This part of the data set looks for a crystal among 10 crystals that contain gold whose Fermi velocity is 7.1 ×10⁵ m/s, to within 0.2 ×10⁵ m/s. Candidates are calculated one after the other with PBE in the unnamed code. The following table lists the candidates together with their volume per atom, which earlier calculations had already provided.

```
candidate  structure  volume per atom (Å³)
VNiAu           Imm2                 13.85
CuAuSnBi        P3m1                 22.99
AuBO2           R-3m                  9.65
AuRhSn2        P-3m1                 21.29
AlAuTe2         R-3m                 24.60
Ni2AgAu         C2/m                 14.53
ZrAu2         I4/mmm                 19.07
Mn2Au         I4/mmm                 15.34
NiAuSn2        P-3m1                 20.24
ScAu2         I4/mmm                 18.71
```

In earlier results for crystals that contain gold, a higher Fermi velocity mostly appears together with a larger volume per atom, and the search used this relation to decide which candidates to calculate.

The search starts with ScAu2, whose Fermi velocity comes out at 5.6 ×10⁵ m/s. The value falls short, so AuRhSn2 is calculated next, as its volume per atom of 21.29 Å³ is larger. This gives 7.8 ×10⁵ m/s. From a straight line through the previous two points, the target should correspond to a volume per atom of about 20.47 Å³. The candidate nearest to this is NiAuSn2, with 20.24 Å³, which gives 7.1 ×10⁵ m/s. That result matches the target of 7.1 ×10⁵ m/s, so this crystal is the one that was sought.